**The pressure that gives ScAgF4 (P4/mmm) a chosen minimum direct gap**

Calculations with revTPSS, run in VASP 6.6.1, were used to find the pressure that brings the minimum direct gap of ScAgF4 (P4/mmm) to 2.522 eV, allowing a deviation of 0.030 eV. The crystal structures used here had been relaxed beforehand with PBEsol. Calculations for this entry are available only at 0, 4, 8 and 16 GPa.

The opening run is made at 0 GPa and comes out at 2.719 eV. Too high at the extreme setting, so the next run moves inward. At 4 GPa the result is 2.573 eV. Still short of the target after a step in the right direction, the next run goes on to 8 GPa and gives 2.440 eV. This search does not end in a match. The results for the neighbouring settings 4 GPa and 8 GPa lie on either side of the target of 2.522 eV, each outside the tolerance. The nearer is 4 GPa at 2.573 eV. By linear interpolation, the target corresponds to about 5.5 GPa.